**A screen of crystals of space group P-43m by shear modulus**

To find a crystal with a shear modulus of 19.1 GPa, within 2.0 GPa, candidates from a set of 9 crystals of space group P-43m are calculated one by one. The calculations use PBE in GPAW.

Listed below is the volume per atom for each candidate, known from calculations carried out earlier.

| candidate | volume per atom (Å³) |
|---|---|
| K4SnS4 | 31.46 |
| SiGe7 | 23.47 |
| Ga3BAs4 | 21.15 |
| Rb4SnS4 | 35.35 |
| Y4P2S3 | 29.51 |
| Li4Zn3CdAs4 | 18.58 |
| NaCaIn3P4 | 26.95 |
| Cs4SnS4 | 40.14 |
| Ta4GeC3 | 16.39 |

Within crystals of space group P-43m, previous results show an opposite trend between the two properties: as the volume per atom increases, the shear modulus mostly decreases. The next candidate is chosen with this in mind.

The search begins with Cs4SnS4, which gives 4.8 GPa.

The last result is too low, so a crystal with a smaller volume per atom is next: Rb4SnS4, whose volume per atom is 35.35 Å³. It gives 6.4 GPa.

To bring the result up, the search picks a crystal with a smaller volume per atom: Y4P2S3 (29.51 Å³). It gives 9.9 GPa.

That is below the target. The next candidate therefore has a smaller volume per atom: NaCaIn3P4, at 26.95 Å³, which gives 18.7 GPa.

This crystal fits the search, and no further candidates are needed.